Selecting from crystals of space group C2/m on the basis of formation energy

This study searches 12 crystals of space group C2/m for a formation energy of -2.56 eV/atom within 0.08 eV/atom. Each candidate is evaluated in turn with MACE-MPA-0+D3(BJ) as implemented in MACE.

Earlier calculations provide the volume per atom for every candidate, as summarised in the following table.

```
candidate  volume per atom (Å³)
LaTaSn2O6                 15.45
Ti2Sn3S10                 20.64
Cs3GaO3                   23.50
Ca2TiPtO6                 11.29
Li2TaNbO6                 11.94
In4Se3S                   29.56
AlCuBr4                   24.65
ScInCu2O4                 13.41
Cs2SnSe3                  39.21
WMoTeSe3                  21.60
Zn2P2O7                   10.94
SiSn3O8                   11.11
```

For crystals of space group C2/m, earlier data suggest that the formation energy is mostly higher where the volume per atom is larger, which is used to direct the search.

The initial calculation, for Cs3GaO3, returns a formation energy of -1.73 eV/atom.

As this exceeds the target, a crystal with a smaller volume per atom is chosen next: LaTaSn2O6, with 15.45 Å³, which gives -2.52 eV/atom.

As this matches the target within the tolerance, the crystal sought has been found and the search terminates.